Here the search runs over 10 crystals that contain gallium: the aim is a minimum direct gap of 0.56 eV, within 0.07 eV, and each candidate is calculated on its own with vdW-DF-cx in VASP. Each structure had first been relaxed with r2SCAN, a separate method from that used for the calculations themselves. The table below gives the mean atomic mass, already known, for each of the candidates.

| candidate | mean atomic mass (u) |
|---|---|
| GaAlN2 (C2/m) | 31.2 |
| GaIn3Cd2O8 (R-3m) | 54.8 |
| Al3Ga2Sb5 (R3m) | 82.9 |
| Al4GaAs5 (Cm) | 55.2 |
| GaPO4 (I-4) | 27.4 |
| GaCd2AgSe4 (I-42m) | 89.8 |
| AlGa5As6 (Cm) | 68.8 |
| Zn2GaIn3O8 (R-3m) | 48.1 |
| Sc3Al2GaN6 (Amm2) | 28.5 |
| Mg2GaIn3O8 (R-3m) | 42.2 |

The choice is guided by what earlier results show for crystals that contain gallium: those with a higher mean atomic mass mostly have a smaller minimum direct gap.

For GaCd2AgSe4, the first crystal calculated, the minimum direct gap is 0.33 eV. The last result is too low. Going to a lower mean atomic mass means Al3Ga2Sb5, with 82.9 u, and its result is 0.48 eV. That is too low, so the next candidate should have a lower mean atomic mass: AlGa5As6, with 68.8 u. It gives 0.56 eV. With that result, the search has found its crystal, after three runs.